Which of 15 crystals of 5 elements has a band gap of 0.765 eV, within 0.100 eV? The band gap is calculated with PBEsol in VASP 6.6.1, one candidate at a time. For each candidate, previous calculations provide the mean nearest-neighbour distance, as shown below.

| candidate | structure | mean nearest-neighbour distance (Å) |
|---|---|---|
| Mg2ZnCdSeS3 | Cm | 2.407 |
| KCrSbAsS7 | P1 | 2.359 |
| SrLiAlIn2P4 | P-42m | 2.509 |
| Na3Ta2NbB2O12 | Amm2 | 1.824 |
| MgZrCdGeO6 | R3 | 1.970 |
| Sc4AlGaIn2N8 | Fmm2 | 2.175 |
| In3AgSbAsSe2 | Pmm2 | 2.650 |
| ScInCu2W4O16 | C2 | 1.897 |
| Si4Ge3SnPbC3 | Cm | 2.081 |
| ZnHgSnSe3S | P1 | 2.430 |
| Mg4Sc2NbVSb4 | C222 | 2.898 |
| Cs4H4SeS3O16 | P1 | 1.582 |
| MnCoNi2Pd2Pt2 | Pmmm | 2.608 |
| Sc2In2GeSnSe8 | C222 | 2.716 |
| Na3MnPCO7 | P2_1/m | 1.691 |

For crystals of 5 elements, previous results indicate that the band gap is mostly smaller where the mean nearest-neighbour distance is larger. Candidates are chosen accordingly.

The first candidate is Sc2In2GeSnSe8, whose band gap comes out as 0.000 eV. The value lies below the target. The next candidate has a smaller mean nearest-neighbour distance: SrLiAlIn2P4, at 2.509 Å, which gives 0.652 eV. A linear estimate places the target at a mean nearest-neighbour distance of about 2.473 Å. Among the remaining candidates, ZnHgSnSe3S is nearest with 2.430 Å, and its result is 0.730 eV. This lies within the tolerance of the target, and the crystal is the one looked for. The search ends after three runs.